Target: a change in volume per atom of 1.18 % ± 0.20 %, sought among 10 point defects in crystals that contain arsenic. Each candidate is a separate PET-OMat-S calculation in UPET. Previous calculations supply the distance to the site's neighbours of each candidate, shown in the table that follows.

| candidate | crystal structure | defect | mean distance to neighbours (Å) |
|---|---|---|---|
| Ga6Sb5As | Pmm2 | Hg-doped, cell of 24 atoms | 2.7848 |
| GaTlAsP | Pmm2 | 12.5% Si | 2.3749 |
| InAs | zinc blende | B-doped, cell of 32 atoms | 2.1844 |
| TiAs | P6_3/mmc | Si-doped, cell of 32 atoms | 2.5041 |
| Ga2InAs3 | Pmm2 | Be-doped, cell of 24 atoms | 2.3184 |
| Al5Ga2Sb2As5 | R3m | Sn-doped, cell of 42 atoms | 2.7457 |
| Rb2Ca2SbAs | P4mm | Sr-doped, +1.5% biaxial strain in the (001) plane, cell of 24 atoms | 4.0567 |
| GaIn5As4P2 | Pm | Cd-doped, cell of 24 atoms | 2.6227 |
| Cd2Sn2AsP3 | C2 | Zn-doped, cell of 32 atoms | 2.4772 |
| SrMg2As2 | P-3m1 | 16.7% In, −3% biaxial strain in the (0001) plane | 2.7368 |

Among point defects in crystals that contain arsenic, a larger distance to the site's neighbours has mostly gone with a larger change in volume per atom in earlier results. The search used this as a guide. First candidate: Be-doped Ga2InAs3, −2.84 %. With the result too low, the next choice is Hg-doped Ga6Sb5As, which has a larger distance to the site's neighbours (2.7848 Å). The calculation gives 1.12 %. This crystal meets the target within the tolerance, and the search finished after two runs.